This section finds the strain along [111] under uniaxial stress giving ScBi (rock salt) a volume per atom of 27.26 Å³, within 0.01 Å³, using PET-MAD-S 1.6 calculations in UPET. The permitted settings are -0.5, 0, +0.5 and +1 %. No other values can be requested.

At 0 %, the first calculation yields 27.30 Å³.
-0.5 % is chosen next. The value so far is too high, and stretching a crystal usually gives it more volume. The run with -0.5 % gives 27.26 Å³.
That lies within the tolerance, so no further runs are made.